The aim is to find the strain along [010] under uniaxial stress for which SiGeN2O (Cm) has a band gap of 3.20 eV, to within 0.01 eV. Calculations with PBE, carried out in GPAW 26.7.0 with local orbitals, serve this purpose. For this purpose, computations are limited to the values -1.5, 0, +1.5 and +3 %.

The search begins at 0 %, where the result is 3.42 eV.
The value exceeds the target, but one run gives no indication of the direction to take. A second run at +3 % gives 3.20 eV.
The value falls within the accepted tolerance, which brings the search to an end after two runs.